The question is which of 10 crystals that contain germanium has a mean nearest-neighbour distance of 1.778 Å, within 0.030 Å. The mean nearest-neighbour distance is calculated for one candidate at a time, with MACE-MPA-0 in MACE. For every candidate, the mean atomic mass is known beforehand. The following table gives it.

```
candidate     structure  mean atomic mass (u)
ZnCu2GeSe2S2         C2                  60.9
Hf3GeO8            P2/m                  61.3
Ge3SnSe2S2         Imm2                  69.8
GeS2              I-42d                  45.6
Ti4Si3Ge             R3                  43.5
HfNbSiGeO8        I-4m2                  41.7
TiGeO4          P-42_1m                  30.7
ZrSi2GeO8         I-42m                  29.0
Ba2ZrGeO6        P4/mmm                  53.5
TiGe3O8            Imm2                  32.8
```

We use a rule from earlier results for crystals that contain germanium. In these crystals, the mean nearest-neighbour distance mostly rises with the mean atomic mass. So a higher mean atomic mass points to a larger mean nearest-neighbour distance.

TiGeO4 is the first candidate. It gives a mean nearest-neighbour distance of 1.920 Å. This is above the target. A lower mean atomic mass should help. ZrSi2GeO8 has a mean atomic mass of 29.0 u, and its result is 1.767 Å. The result lies within the tolerance. So this is the crystal sought.